How to pick, from crystals that contain indium, a crystal with a given band gap

In this example we have 12 crystals that contain indium and want to find one whose band gap is 0.601 eV, within 0.050 eV. The band gap is calculated for one candidate at a time, using r2SCAN+D3(BJ) in GPAW. Before these calculations, the crystal structures had already been relaxed with a different method, PBE. Before calculating anything, we collect the known mean atomic mass of every candidate in a table.

| candidate | mean atomic mass (u) |
|---|---|
| Cs2LiInBr6 (Fm-3m) | 86.7 |
| AlInCu2Se4 (P-3m1) | 73.1 |
| AlIn5P6 (P3m1) | 65.6 |
| GaInSb2 (P-4m2) | 107.0 |
| InCuSe2 (R3m) | 84.1 |
| LaIn3 (Cu3Au type) | 120.8 |
| InSbAsP (Pmm2) | 85.6 |
| AlInAsP (Pmn2_1) | 61.9 |
| AlIn5N6 (P3m1) | 57.1 |
| GaInN2 (Pmn2_1) | 53.1 |
| Cs2InAuBr6 (Fm-3m) | 105.7 |
| In6AsP5 (P3m1) | 76.6 |

Earlier results for crystals that contain indium show that those with a higher mean atomic mass mostly have a smaller band gap, and we can use this to guide our choice.

Our first choice is GaInN2. Its band gap turns out to be 0.662 eV. Since the result is too high, the next candidate should have a higher mean atomic mass. AlInAsP, at 61.9 u, gives 1.173 eV. Contrary to the rule, AlInAsP takes us further from the target. Clearly the mean atomic mass alone does not decide the outcome, so we carry on. To bring the value down toward the target, we pick a crystal with a higher mean atomic mass, namely InCuSe2 with 84.1 u. It yields 0.000 eV. A linear estimate from the last two results gives a mean atomic mass of about 72.7 u. The closest remaining candidate is AlInCu2Se4, at 73.1 u. The result is 0.958 eV. From a linear estimate based on the last two results, the target lies at a mean atomic mass of about 77.2 u. Among those left, In6AsP5 is nearest (76.6 u) and gives 0.597 eV. Since this result falls within the tolerance, we have found the crystal that matches 0.601 eV, after five runs.